Here, 8 crystals of space group P6_3/mmc are candidates. One of them should have a degree of spin polarisation near the Fermi level of 77 %, within 3 %. The candidates are calculated one by one with PBE, using the unnamed code. The mean atomic mass of each candidate is available beforehand. It is shown here.

```
candidate,mean atomic mass (u)
MnAgO2,48.70
YCoO3,39.17
SrVS3,46.95
Co3W,90.16
VPbS3,70.86
Co3Mo,68.19
LiErTa,118.38
BaVS3,56.89
```

Among crystals of space group P6_3/mmc, a higher mean atomic mass has mostly been found together with a lower degree of spin polarisation near the Fermi level. The choice of candidates is guided by this.

1. For YCoO3, taken first, a degree of spin polarisation near the Fermi level of 84 % is found.
2. This is too high. So a crystal with a higher mean atomic mass is taken next: SrVS3, with 46.95 u. It gives 79 %.

This is the crystal that was looked for, and the search ends.